## Finding the biaxial strain in the (001) plane that gives ZnBeO2 (Pmn2_1) a chosen density

For ZnBeO2 (Pmn2_1), what biaxial strain in the (001) plane gives a density of 4.770 g/cm³ within 0.010 g/cm³? Calculations with optB88-vdW, done in SIESTA 5.4.2, will tell us. Runs were not possible at arbitrary settings. We could use -3, -2, -1 and 0 % and no others.

To start, we try 0 %, which gives 4.712 g/cm³. The result so far is too low. Since stretching a crystal usually lowers its density, the next setting should lie on the side that corrects this, so we ran -1 %, which gave 4.774 g/cm³. This meets the target within the tolerance, and the search stops here. All together, two runs were made.